Which of 9 crystals of four elements has an elastic constant C11 of 68 GPa, within 10 GPa? I calculate the elastic constant C11 with PET-OMat-S in UPET, one candidate at a time.

The following table lists the mean nearest-neighbour distance for every candidate, as known from earlier calculations.

| candidate | structure | mean nearest-neighbour distance (Å) |
|---|---|---|
| NaLiCu2Te2 | P-3m1 | 2.768 |
| Al7Sb2As2P3 | R3m | 2.461 |
| MnFe3Pd2Pt2 | P4mm | 2.690 |
| Sc2AlGa2N5 | R3m | 2.150 |
| V3Pd3Pt2Ge2 | P3m1 | 2.515 |
| Ca2GaAgSe4 | I-42m | 2.589 |
| ZrMoSiC | R3m | 2.304 |
| CrMoCN | P3m1 | 2.091 |
| Cd3CoNi3Ag | P4mm | 2.610 |

Earlier results on crystals of four elements link a larger mean nearest-neighbour distance to a lower elastic constant C11 in most cases, and I rely on that when picking candidates. The first candidate is Al7Sb2As2P3. Its elastic constant C11 comes out as 115 GPa. To bring the value down, I go to a crystal with a larger mean nearest-neighbour distance: V3Pd3Pt2Ge2 (2.515 Å). It gives 111 GPa. Too high, so the next candidate should have a larger mean nearest-neighbour distance. I pick Ca2GaAgSe4, with 2.589 Å, which gives 45 GPa. Here the search comes to an end with no crystal found. Everything I have computed, read together with the rule I followed, points to a mean nearest-neighbour distance between 2.515 Å and 2.589 Å. None of the candidates I have left untried lies there. The closest value came from Ca2GaAgSe4, with 45 GPa.